### Tuning the density of NiPtGe2 (Pmc2_1) by varying the biaxial strain in the (001) plane

The task is to find the biaxial strain in the (001) plane at which NiPtGe2 (Pmc2_1) has a density of 10.69 g/cm³, within 0.02 g/cm³. For this, calculations are made with PBE in VASP 6.6.1. The choice of settings is limited, since a run can be set up only at -2.4, -1.2, 0, +1.2 and +2.4 %.

The first run is made at 0 %, and a value of 10.83 g/cm³ is obtained. A value that is too high has been obtained. As stretching a crystal usually lowers its density, the next run is made at +2.4 %. This run yields 10.57 g/cm³.

A straight line through the last two runs reaches the target at about +1.3 %. The nearest setting available is +1.2 %, where 10.70 g/cm³ is obtained. The target is therefore met within the tolerance, and the search ends here after three runs.